For WMoO6 (I4/mmm), the biaxial strain in the (100) plane is varied until the strain normal to the plane reaches -1.10 %, within 0.10 %. Each value comes from SevenNet-l3i5 in SevenNet 0.13.0. Only the settings -1.5, -0.75, +0.75 and +1.5 % are available for runs.

At -1.5 %, the calculation gives 1.17 %. The current result is too high, and a crystal that is stretched in a plane usually gets thinner across it. The search therefore moves to -0.75 % and obtains 0.58 %. A straight line through the last two runs reaches the target at about +1.39 %. The nearest available setting is +1.5 %, which gives -1.15 %. The result lies within the tolerance, and the search ends after three runs.